### Determination of the pressure at which SiGe2SnO8 (Imm2) attains a prescribed density

The pressure at which the density of SiGe2SnO8 (Imm2) reaches 5.99 g/cm³, within 0.02 g/cm³, is determined from calculations with MACE-MPA-0 in MACE. Runs are possible at 0, 4, 8 and 12 GPa only, and no other settings were considered.

The initial run is performed at 0 GPa and gives 5.82 g/cm³. The last value was found to be too low. This points to the side of 4 GPa, because pressure raises the density, and a value of 5.93 g/cm³ was obtained with that setting. A straight line through the last two results reaches the target at about 6.2 GPa. The nearest available setting, 8 GPa, gives 6.03 g/cm³. No setting was found within the tolerance. The target, 5.99 g/cm³, falls between the values for the neighbouring settings 4 GPa and 8 GPa, of which 8 GPa comes closest with 6.03 g/cm³. A straight line between them gives the target at approximately 6.4 GPa.

The calculations discussed in this section are collected below, listed in the order in which they were made.

| pressure (GPa) | density (g/cm³) |
|---|---|
| 0 | 5.82 |
| 4 | 5.93 |
| 8 | 6.03 |